## Selecting from crystals that contain lanthanum by band gap

The search covers 11 crystals that contain lanthanum and looks for a band gap of 1.500 eV, allowing 0.100 eV. Candidates are calculated singly with PBE, using SIESTA. Earlier calculations already provide the formation energy for every candidate, and these values are collected in the following table.

```
candidate   structure  formation energy (eV/atom)
La2AlCu        P4/mmm                     −0.2094
La4Te3N2         Pnnm                     −1.6290
La2FeMoSi2      P-4m2                     −0.4089
La2YScO6           Pm                     −3.5069
CaLaCu4Ge4       C2/m                     −0.4485
LaTaO4           P2/c                     −3.4094
LaMg2            Immm                     −0.0681
BaLaBi           Imm2                     −0.6840
LaSeBr           Pnma                     −2.0856
LaGa2BO6          R32                     −2.0124
La2HgSnO6         R-3                     −2.2346
```

The choice is guided by earlier results for crystals that contain lanthanum, where the band gap is mostly smaller when the formation energy is higher. Starting the search, La2HgSnO6 is calculated first and gives 1.629 eV. Since the result lies above the target, a crystal with a higher formation energy is taken next: LaSeBr, at −2.0856 eV/atom, which gives 1.557 eV. The result matches the target of 1.500 eV within the tolerance, so the search stops with this crystal.